The question is which of 11 crystals of three elements has a band gap of 1.41 eV, within 0.10 eV. The band gap is calculated for one candidate at a time with WC in GPAW 26.7.0. The atomic positions and cell shapes were taken from a prior PBE relaxation. The mean atomic mass is already known for every candidate, as listed below.

| candidate | structure | mean atomic mass (u) |
|---|---|---|
| Fe2PbO4 | Ama2 | 54.7 |
| Ga4InP5 | Imm2 | 54.9 |
| CoAg2Pb | Heusler | 120.5 |
| YGa5Co | P4/mmm | 70.9 |
| Sn2SbCl | R-3m | 98.7 |
| LiBiO2 | P6_3/mmc | 62.0 |
| AlIn3P4 | P-43m | 61.9 |
| CdZnS2 | P3m1 | 60.5 |
| KMgF3 | cubic perovskite | 24.1 |
| Si3CO8 | C2/m | 18.7 |
| KTlF4 | I4/mcm | 53.2 |

For crystals of three elements, earlier results show that those with a higher mean atomic mass mostly have a smaller band gap. That helps decide which candidate to try next.

1. I started with Si3CO8, whose band gap comes out as 3.17 eV.
2. That is too high, so the next candidate should have a higher mean atomic mass: KTlF4, with 53.2 u. It gives 2.29 eV.
3. From a straight line through the two most recent results, the target should sit at a mean atomic mass of about 87.7 u. The best match left is Sn2SbCl at 98.7 u, giving 0.00 eV.
4. The linear estimate from the last two results is a mean atomic mass of roughly 70.7 u. YGa5Co, with 70.9 u, is the closest of those left, and its result is 0.00 eV.
5. That falls short, so the next candidate is Fe2PbO4, with a lower mean atomic mass of 54.7 u. Its result is 1.43 eV.

This crystal matches the target within tolerance, which ends the search.